The task is to find the strain along [001] under uniaxial stress at which ZrHfO4 (Pc) has a band gap of 7.018 eV, within 0.009 eV. The calculations use GLLB-SC in GPAW 26.7.0. All calculations start from structures relaxed with PBEsol. The available settings are limited to -2.4, -1.6, -0.8 and 0 %.

A first calculation at -1.6 % yields 7.044 eV. The result is too high, and one run cannot show the direction. So the next run is at -2.4 %, which gives 6.997 eV. The settings -2.4 % and -1.6 % are neighbours. The target 7.018 eV lies between their results. Neither result is within the tolerance. The closest is -2.4 %, with 6.997 eV. A straight line between the two results reaches 7.018 eV at about -2.04 %.